Matching a given band gap among crystals of four elements

This section searches 10 crystals of four elements for one whose band gap is 5.821 eV, within 0.100 eV. Each candidate is calculated separately with r2SCAN in GPAW 26.7.0. For each candidate, the formation energy has been determined in earlier calculations:

```
candidate          formation energy (eV/atom)
SrAl2SnO6 (R32)                       -2.6539
ZnAg2SiO4 (Pc)                        -1.5632
Ag2SbPS6 (Cm)                         -0.1739
TiAlWC (P6_3mc)                       -0.5315
CsNa2ScF6 (I4/m)                      -3.3222
HfTi3AlN3 (P-6m2)                     -1.5891
Al4In2WO12 (P1)                       -2.5689
MgPbSeS (P-6m2)                       -1.0272
Mg3Zn3Te5S (P3m1)                     -0.8798
AlGa2SbP2 (I-4m2)                     -0.4403
```

For crystals of four elements, a higher formation energy has in earlier results usually been accompanied by a smaller band gap. The next candidate was selected accordingly.

1. For the first candidate, Al4In2WO12, the band gap comes out as 3.232 eV.
2. This result is too low, so a crystal with a lower formation energy is taken next: CsNa2ScF6, with -3.3222 eV/atom. It gives 5.760 eV.

As the result lies within the tolerance, the search ended with this crystal.